The task: find the strain along [100] under uniaxial stress that gives WMoN2 (Pmm2) a Fermi velocity of 5.438 ×10⁵ m/s, within 0.006 ×10⁵ m/s. We use WC in GPAW 26.7.0. A relaxation with r2SCAN precedes these calculations and supplies the structures. The available runs use -1.5, -0.75, 0, +0.75 and +1.5 %, and nothing lies in between.

The first run, at 0 %, gives 5.381 ×10⁵ m/s.
This is too low, and a single run does not show which way to go. A second run at +0.75 % gives 5.351 ×10⁵ m/s.
A linear estimate gives about −1.42 %. Since −1.5 % is the nearest available setting, we run it and get 5.436 ×10⁵ m/s.
The result falls within the tolerance, which completes the search.